# Crystals of space group I4_1/amd screened by maximum zone-centre phonon frequency without LO shift

Starting from 11 crystals of space group I4_1/amd, candidates were calculated one by one with PBEsol in the unnamed code to find one with a maximum zone-centre phonon frequency without LO shift of 929.3 cm⁻¹, within 10.0 cm⁻¹. For each candidate, the bulk modulus from earlier calculations is given here.

```
candidate  bulk modulus (GPa)
TaGaO4                    249
ThGeO4                    166
CaCr2O4                   122
TaAlO4                    257
ZrO2                      183
TaB2                      321
Co3Ni2Pt                  240
TaBO4                     291
HfO2                      191
ZrTiC2                    245
HfTiC2                    253
```

Candidates were chosen using a trend seen in earlier results for crystals of space group I4_1/amd, where a higher bulk modulus mostly came with a higher maximum zone-centre phonon frequency without LO shift. First, TaAlO4 was calculated, giving 959.9 cm⁻¹. To bring the value down, a lower bulk modulus was needed. TaGaO4, with a bulk modulus of 249 GPa, came next and gave 923.4 cm⁻¹. This crystal met the target of 929.3 cm⁻¹ and was therefore the one sought.